### Finding the biaxial strain in its plane that gives VClO (single layer) the wanted band gap

To find out at which biaxial strain in its plane the band gap of VClO (single layer) equals 2.34 eV within 0.01 eV, a series of HSE06 runs was made in VASP. The structures used here come from an earlier relaxation with r2SCAN. The available runs cover -2, -1, 0, +1 and +2 %, and nothing in between or beyond.

Starting at 0 %, we get 2.47 eV. That is too high, and one run doesn't show which way to go, so a second run follows at +2 %. It gives 2.54 eV. The direction was wrong. Going the other way, the next run at −2 % gives 2.34 eV. This lands within the tolerance around the target of 2.34 eV, so no further runs are needed.